For GaSe (R3m), the biaxial strain in the (0001) plane is sought at which the in-plane stress equals -1.6 GPa to within 0.2 GPa. The runs use optB88-vdW in SIESTA 5.4.2. Calculations can be done at -2, -1, +1 and +2 % and at no other setting.

The first run, at +2 %, gives 1.8 GPa. It is known that more stretching needs more tensile stress. With the current value too high, the search continues at +1 %, which yields 1.0 GPa. A straight line through the last two runs reaches the target at about -2.2 %. The nearest setting available is -2 %, which gives -2.1 GPa. Since the target falls between the results at -2 % and +1 %, a run at -1 %, which lies between the two, comes next and gives -0.9 GPa. No available setting meets the target. The target of -1.6 GPa falls between the results of the neighbours -2 % and -1 %, neither of which is close enough, and the nearer one is -2 % at -2.1 GPa. Linear interpolation places the target at about -1.6 %.